# Finding the pressure that gives Ba2MgWO6 (Fm-3m) the wanted volume per atom

For Ba2MgWO6 (Fm-3m), the volume per atom is to be brought to 12.776 Å³, within 0.040 Å³, by varying the pressure. Calculations with PBEsol in Quantum ESPRESSO 7.5 supply the values. No setting other than 0, 2.5, 5 and 10 GPa is available for a run.

The search begins at 0 GPa, which gives 13.227 Å³. So far the result is too high. It is known that pressure lowers the volume per atom. The search therefore moves to 5 GPa, which gives 12.785 Å³. This meets the tolerance. The search is complete.